Screening crystals of space group R-3m for a wanted degree of spin polarisation near the Fermi level

Using r2SCAN in VASP, we calculate the degree of spin polarisation near the Fermi level of 9 crystals of space group R-3m one by one until one comes within 2.00 % of 74.68 %. All geometries were relaxed with PBEsol beforehand. The table below gives the mean atomic mass of each candidate, which is known beforehand.

| candidate | mean atomic mass (u) |
|---|---|
| CoCu4Ag | 70.2 |
| GdYAs2 | 99.0 |
| Mn2GaNi4Pb | 77.7 |
| MnNiSe2 | 67.9 |
| Nb2FePt3 | 137.8 |
| TiTaO4 | 48.8 |
| NiAg | 83.3 |
| Co3Sn2 | 82.8 |
| MnFe3 | 55.6 |

In earlier results for crystals of space group R-3m, the crystals with a lower degree of spin polarisation near the Fermi level were mostly the ones with a higher mean atomic mass, so we use the mean atomic mass to guide the search.

1. The first candidate, GdYAs2, gives 27.81 %.
2. Too low, so the next candidate should have a lower mean atomic mass. We take MnFe3 (55.6 u) and get 40.56 %.
3. That is too low, so we pick a crystal with a lower mean atomic mass next: TiTaO4, whose mean atomic mass is 48.8 u. It gives 98.93 %.

We stopped here without a match. Going by the results so far and the rule we searched with, the crystal we want should have a mean atomic mass between 48.8 u and 55.6 u, but none of the untried candidates falls in that range. The closest we got was TiTaO4, at 98.93 %.